The question is at which biaxial strain in the (0001) plane the volume per atom of Zr3N (R-3c) reaches 17.34 Å³, within 0.02 Å³. Calculations with PET-OMAD-S in UPET 0.3.1 answer it. Each run must use one of the settings -2.25, -1.5, -0.75 and 0 %.

The first run, at 0 %, gives 17.52 Å³. The result up to now is too high. The relevant fact is that stretching a crystal usually gives it more volume. This points toward −1.5 %. At −1.5 % the value is 17.18 Å³.

A linear estimate from the last two runs puts the target near −0.79 %. The run is made at −0.75 %, the closest setting. The result is 17.35 Å³. This is close enough to the target. No further runs are needed.